Problem: find one of 11 crystals of space group P6_3/mmc with a density of 10.4 g/cm³, allowing 0.5 g/cm³. Calculations use RPBE in VASP, one candidate at a time. Each candidate's mean atomic mass, known in advance, is given below.

```json
[
  {"candidate": "Ru", "mean atomic mass (u)": 101},
  {"candidate": "Y", "mean atomic mass (u)": 89},
  {"candidate": "Pb", "mean atomic mass (u)": 207},
  {"candidate": "Ba", "mean atomic mass (u)": 137},
  {"candidate": "Lu", "mean atomic mass (u)": 175},
  {"candidate": "W", "mean atomic mass (u)": 184},
  {"candidate": "As", "mean atomic mass (u)": 75},
  {"candidate": "Ta", "mean atomic mass (u)": 181},
  {"candidate": "Cu", "mean atomic mass (u)": 64},
  {"candidate": "Rh", "mean atomic mass (u)": 103},
  {"candidate": "Mg", "mean atomic mass (u)": 24}
]
```

Among crystals of space group P6_3/mmc, a higher mean atomic mass mostly goes with a higher density, according to earlier results. The search uses this rule. Start with As. The result is 6.3 g/cm³. This is too low, so a crystal with a higher mean atomic mass is tried next: Ba, whose mean atomic mass is 137 u. It gives 3.3 g/cm³. Contrary to the expected trend, Ba lies further from the target. The mean atomic mass alone does not decide the outcome, and we proceed. Since the result is below the target, a crystal with a higher mean atomic mass is chosen next. This is Pb, whose mean atomic mass is 207 u, and its result is 10.4 g/cm³. The condition is satisfied, and the search is complete after three runs.